The task: among 8 crystals that contain sodium, find one with an effective hole mass of 0.23 mₑ, give or take 0.05 mₑ. Each candidate is calculated separately with PBEsol, using the unnamed plane-wave code. We start from the band gap of the candidates, which earlier calculations provide:

<table>
<tr><th>candidate</th><th>band gap (eV)</th></tr>
<tr><td>KNaGa2Te4 (I422)</td><td>0.332</td></tr>
<tr><td>NaAgTe (P4/nmm)</td><td>0.382</td></tr>
<tr><td>NaLiGa2Se4 (C222_1)</td><td>1.892</td></tr>
<tr><td>NaLiAl2O4 (C222_1)</td><td>4.056</td></tr>
<tr><td>Na4HgSb2 (R-3m)</td><td>0.656</td></tr>
<tr><td>NaInS2 (I-42d)</td><td>1.955</td></tr>
<tr><td>KNa2Cl3 (Immm)</td><td>4.882</td></tr>
<tr><td>NaZnP (P6_3mc)</td><td>0.631</td></tr>
</table>

To choose the next candidate, we use a trend from earlier results for crystals that contain sodium: where the band gap is larger, the effective hole mass is mostly larger too.

Our first calculation is for NaAgTe, and it gives an effective hole mass of 0.16 mₑ. Since the result is too low, NaZnP comes next. Its band gap of 0.631 eV is larger. The calculation gives 0.21 mₑ. This crystal meets the target, and we have found it after two runs.